## The refractive index at 589 nm with excitons of crystals of space group C2/m compared with a target value

Using G0W0+BSE in VASP 6.6.1, we calculate the refractive index at 589 nm with excitons of 10 crystals of space group C2/m one by one until one reaches 1.5, within 0.1. All structures were first relaxed with r2SCAN. Only then were the listed properties calculated, with a different method. For all candidates the mean atomic mass is known beforehand. The table below gives it.

| candidate | mean atomic mass (u) |
|---|---|
| Sc2AlInN4 | 36.0 |
| Sc2GaInN4 | 41.3 |
| Al2O3 | 20.4 |
| MgTa2O6 | 53.6 |
| Ga2O3 | 37.5 |
| MgV2O6 | 24.7 |
| LiN3 | 12.2 |
| ZrHf2TiO8 | 52.0 |
| ZrHf2GeO8 | 54.1 |
| NaN3 | 16.3 |

For crystals of space group C2/m, previous results suggest a simple guide: where the mean atomic mass is higher, the refractive index at 589 nm with excitons is mostly higher as well. The candidates are picked with this in mind.

1. First calculated is MgV2O6, and the result is 2.1.
2. That is too high, so the next candidate has a lower mean atomic mass: NaN3, with 16.3 u. It gives 1.6.

At 1.6, the value for NaN3 is close enough to 1.5, so the search is complete after two runs.